Calculations with PET-MAD-S 1.6 in UPET are made, candidate by candidate, to find which of 12 crystals of four elements reaches a density of 6.149 g/cm³ within 0.300 g/cm³.

The table below lists the known mean atomic mass of each candidate.

| candidate | structure | mean atomic mass (u) |
|---|---|---|
| Cs2AlCuI6 | Fm-3m | 112 |
| Si5Ge4PbC2 | Pm | 55 |
| TaW3Si6Ge2 | Cm | 87 |
| Cs2Ca2SbAs | P4mm | 90 |
| Al8SbAs3P4 | R3m | 43 |
| CaMgCuS3 | P-62c | 37 |
| MgSn2Pb2Te5 | P4mm | 131 |
| Pb4TeSeS2 | P2/m | 137 |
| TiTaNbN3 | C2/m | 61 |
| Al2GaIn2As5 | R3m | 73 |
| CsKHfF6 | P3m1 | 52 |
| AlIn3As2N2 | Cmm2 | 69 |

The choice is guided by earlier results for crystals of four elements, in which a higher mean atomic mass mostly came with a higher density. For Pb4TeSeS2, the first candidate, a density of 7.737 g/cm³ is obtained. As the last value lies above the target, Cs2AlCuI6, with a lower mean atomic mass of 112 u, follows. It yields 4.976 g/cm³. A linear estimate from the last two results places the target at a mean atomic mass near 123 u. The closest remaining candidate is MgSn2Pb2Te5, at 131 u, which yields 6.872 g/cm³. No crystal was found. The mean atomic mass sought was narrowed to the range from 112 u to 131 u by the results and the guiding rule, and no untried candidate falls within it. The closest value, 6.872 g/cm³, was recorded for MgSn2Pb2Te5.